The aim is a density of 8.536 g/cm³ for NbN (WC type), within 0.030 g/cm³, and the pressure needed for it is determined by calculation (PET-OMAD-S, UPET 0.3.1). Runs are possible at 0, 2.5, 5 and 10 GPa and at no other settings.

A first run was made at 5 GPa, giving 8.459 g/cm³.

With the value so far being too low, the search is moved towards 10 GPa, because pressure raises the density. This run gives 8.590 g/cm³.

Neither 5 GPa nor 10 GPa gives a result within the tolerance, although the target of 8.536 g/cm³ lies between their results and no setting exists between them. The setting 10 GPa comes closest, with 8.590 g/cm³. A linear estimate puts the target at about 7.9 GPa.